Screening crystals that contain lead by elastic constant C12

I am looking for a crystal among 10 crystals that contain lead whose elastic constant C12 is 91.2 GPa, within 3.0 GPa. Each candidate is calculated in turn with PBE in VASP. The formation energy of each candidate is known from earlier calculations and is listed below.

\begin{tabular}{lr}
\hline
candidate & formation energy (eV/atom) \\
\hline
Cs2GePbI6 (P4/mmm) & -1.021 \\
HfAl2PbO6 (P4/mmm) & -2.487 \\
LiPbBO4 (I-4) & -1.686 \\
CdPb2Te3 (P-3m1) & -0.361 \\
ZnPb2Se3 (P-3m1) & -0.473 \\
Pb2TeSe (P4/mmm) & -0.461 \\
Sr2ZrPbO6 (P4/mmm) & -2.437 \\
TiSnPb2O6 (P4/mmm) & -1.820 \\
Ge2PbSe3 (P-3m1) & -0.310 \\
Ca6SnPbO2 (Fm-3m) & -1.597 \\
\hline
\end{tabular}

For crystals that contain lead, those whose formation energy is higher have mostly had an elastic constant C12 that is lower, according to earlier results. That guides which candidate comes next. I start with Ca6SnPbO2, which gives 28.6 GPa. Since the value is too low, a lower formation energy is needed. HfAl2PbO6 has −2.487 eV/atom and gives 153.8 GPa. A straight line through the last two results puts the target at a formation energy of about −2.042 eV/atom. Of those left, TiSnPb2O6 (P4/mmm) comes nearest (−1.820 eV/atom). It gives 102.3 GPa. The last two results, on a straight line, call for a formation energy near −1.676 eV/atom. LiPbBO4 comes closest with −1.686 eV/atom and gives 44.5 GPa. Summary after four runs: the search found no crystal. With 91.2 GPa as the target, the search rule and the results in hand place the wanted formation energy between −1.820 eV/atom and −1.686 eV/atom, and no remaining candidate has a value there. The closest result was 102.3 GPa, for TiSnPb2O6 (P4/mmm).